Search over strain along [111] under uniaxial stress for a chosen band gap in In2Ge2O7 (Fd-3m)

The question is which strain along [111] under uniaxial stress gives In2Ge2O7 (Fd-3m) a band gap of 0.959 eV, within 0.004 eV. It is answered by calculations with PBE+D3, carried out in CP2K. The geometries were taken from an earlier relaxation with PBE. Calculations are available only at the following settings: -1.2, 0, +1.2 and +2.4 %.

At 0 %, the first run yields 0.990 eV.

Too high so far. To find out which way to move, a second run is made at -1.2 %, and it yields 1.021 eV.

The last two runs, joined by a straight line, point to about +1.2 %. The nearest setting that can be used is +1.2 %, giving 0.959 eV.

This is within the tolerance, and the search ends after three runs.

The following table gives each of these runs in turn, in the order in which they were carried out.

```
strain (%)  band gap (eV)
0                   0.990
-1.2                1.021
1.2                 0.959
```